This work finds, by GLLB-SC calculations with GPAW, the strain along [110] under uniaxial stress for which the band gap of GeSnO2 (P4/nmm) equals 1.84 eV to within 0.02 eV. Prior to these calculations, the geometries were relaxed using rev-vdW-DF2. We considered exclusively the values 0, +1, +2 and +3 %.

Initially, at 0 %, the value is 1.64 eV. An initial calculation at the limit of the range gave a value below the target. Only settings in one direction are therefore left, and +2 % follows with 1.81 eV. Still short of the target after a step in the right direction, the search continues at +3 %, yielding 1.90 eV. Although the target of 1.84 eV falls between the results for +2 % and +3 %, neither neighbouring setting is within the tolerance. The nearest result, 1.81 eV, comes from +2 %. Interpolating linearly gives an estimate of about +2.3 %.